Target: a lattice parameter c of 6.8125 Å for CdS (wurtzite), within 0.0070 Å, to be reached by adjusting the pressure. Runs use rev-vdW-DF2 in CP2K. The settings open to us are limited to 0, 1, 2, 3 and 4 GPa.

A first calculation at 2 GPa yields 6.7765 Å.

Next run: 1 GPa, chosen because the value is too low and pressure usually shortens the lattice parameters. It gives 6.8111 Å. This is within the tolerance, so the search ends.